Goal: which of 10 crystals of three elements has a formation energy of −0.410 eV/atom, within 0.100 eV/atom? Formation energy calculated one candidate at a time, with r2SCAN in the unnamed plane-wave code. Below is the mean nearest-neighbour distance for every candidate, taken from earlier calculations.

```
candidate         mean nearest-neighbour distance (Å)
Zr3HfSi8 (Cm)                                   2.564
LiTaO3 (Cmcm)                                   1.899
ScNb3Al12 (P4mm)                                2.767
RuWN (P4/nmm)                                   2.302
TaNbSb2 (Imm2)                                  2.791
Sc2InN3 (Immm)                                  2.238
MoTeO6 (P4/mbm)                                 1.894
MgMnF6 (Fm-3m)                                  1.822
Al4Ga3In (Pm)                                   2.809
YPt6B2 (P6/mmm)                                 2.237
```

Earlier results on crystals of three elements: mean nearest-neighbour distance and formation energy mostly rise together. A larger mean nearest-neighbour distance usually means a higher formation energy. This guides which candidate to try.

First calculation, MgMnF6: −3.113 eV/atom. This is below the target, so a crystal with a larger mean nearest-neighbour distance is next: ScNb3Al12, with 2.767 Å. It gives −0.415 eV/atom. This is the crystal we were looking for. The search ends.